## The mean nearest-neighbour distance of LiOsO3 (R-3c) as a function of biaxial strain in the (0001) plane: locating a target value

Aim of this experiment: find the biaxial strain in the (0001) plane that brings the mean nearest-neighbour distance of LiOsO3 (R-3c) to 1.9277 Å (tolerance 0.0030 Å). Method: PET-OMAD-S, as implemented in UPET 0.3.1. For this question, only the settings -1.5, -0.75, 0, +0.75 and +1.5 % are open to us in the runs.

Run 1 is made at 0 %. Result: 1.9105 Å. Known from physics: stretching a crystal usually moves its atoms apart. With the current value too low, the search moves to +0.75 % and obtains 1.9263 Å. Since this value is within the tolerance, we stop here, after two runs.